Using VASP at the PBEsol level, we search for the pressure at which Co2Ni2As3P (Pmm2) attains a lattice parameter b of 4.8090 Å, to within 0.0070 Å. Runs are available exclusively at 0, 5, 10, 15 and 20 GPa, and no intermediate settings were examined.

The search begins at 10 GPa, where the value is 4.8420 Å. The result to date is too high. It is established that pressure usually shortens the lattice parameters, so the search continues with 20 GPa, for which a value of 4.7782 Å is obtained. A straight line through the last two runs reaches the target at approximately 15.2 GPa. The nearest available setting, 15 GPa, gives 4.8085 Å. This value meets the target within the tolerance, and no further calculations are required.